Target: a density of 9.06 g/cm³ within 0.01 g/cm³ for SiPbO3 (cubic perovskite). Variable: biaxial strain in the (001) plane. Calculations: PET-OMat-S, UPET. The admissible settings are -4.5, -3, -1.5 and 0 %, and no others.

First result, at 0 %, is 8.95 g/cm³. It is known that stretching a crystal usually lowers its density. With the value too low, the search moves to -3 %, which gives 9.15 g/cm³.

The last two runs, joined by a straight line, put the target near -1.7 %. Run at -1.5 %, the closest available: 9.06 g/cm³. That meets the target of 9.06 g/cm³ within the tolerance, so no further run is needed.